This search concerns ZnSn3O4 (Pmm2): which biaxial strain in the (001) plane brings its band gap to 0.732 eV, within 0.020 eV? Each run is a calculation with HSE06@PBE in GPAW 26.7.0. Before these calculations, the structures were relaxed with PBE+D3(BJ), which is not the method used here. Runs can be carried out at the following settings only: -2.25, -1.5, -0.75 and 0 %.

A first run is made at -0.75 %. It gives 0.861 eV.

This is too high. One run does not show which direction to take, so a second run is made at -2.25 %. It gives 0.599 eV.

The last two runs, joined by a straight line, point to about -1.49 %. At -1.5 %, the nearest setting available, the result is 0.734 eV.

Since this is within the tolerance, the search is closed, having taken three runs in total.

The runs described above are tabulated here in chronological order.

```
strain (%)  band gap (eV)
-0.75               0.861
-2.25               0.599
-1.5                0.734
```